**Picking a crystal by its volume per atom among crystals that contain lanthanum**

So we have 11 crystals that contain lanthanum to pick from. Target volume per atom: 16.2 Å³, tolerance 0.4 Å³. Calculations are PBE in VASP, one crystal at a time. First, the mean atomic mass. We already have it for all of them:

| candidate | mean atomic mass (u) |
|---|---|
| KLaRu2S6 (P4/mmm) | 57 |
| Li2LaPb (Heusler) | 90 |
| La2CrFeO6 (P4/mmm) | 48 |
| La4P2O3 (P-6m2) | 74 |
| LaMn9Si4 (I4/mcm) | 53 |
| La3YMn4Si4 (P4mm) | 70 |
| LaTmMn2Ag4 (Cmcm) | 106 |
| LaCo9P4 (I4/mcm) | 57 |
| La3Mn2Ga6Co7 (Cmmm) | 75 |
| LaNbGe2O6 (Amm2) | 47 |
| La2Ni5Cu5 (Pmmm) | 74 |

In crystals that contain lanthanum, earlier results link the two. A higher mean atomic mass mostly means a larger volume per atom. We let that steer the choice.

Let's begin with LaTmMn2Ag4. We get 22.0 Å³.

Too high. So next we want a lower mean atomic mass. That's La3Mn2Ga6Co7, at 75 u. It gives 16.1 Å³.

Good. This is the crystal we wanted.